Volume per atom of TaVO5 (I4mm) as a function of pressure

The question is at which pressure the volume per atom of TaVO5 (I4mm) reaches 15.92 Å³, within 0.07 Å³. I answered it with PBE calculations in VASP. Any run would have to use one of 0, 4, 8 and 12 GPa.

I started at 0 GPa. That gives 17.37 Å³. Right now the value is too high. Since pressure lowers the volume per atom, I moved to 8 GPa. The value there is 16.42 Å³.

Drawing a straight line through the last two points puts the target near 12.2 GPa. The nearest setting I can use is 12 GPa. It gives 15.97 Å³. That is within the tolerance, so the search stops here.